## Finding the biaxial strain in the (001) plane that gives Ta5NbN3 (Cm) a chosen mean nearest-neighbour distance

At which biaxial strain in the (001) plane does the mean nearest-neighbour distance of Ta5NbN3 (Cm) reach 2.117 Å, within 0.001 Å? Calculations with LDA in SIESTA answer this. Only the settings -1, 0, +1 and +2 % are available for runs.

The result of the first run, at 0 %, is 2.125 Å. It is known that stretching a crystal usually moves its atoms apart. As the value obtained so far is too high, the search moves to -1 %, and the result there is 2.117 Å. This is close enough to the target to fall within the tolerance, and the search finishes with two runs.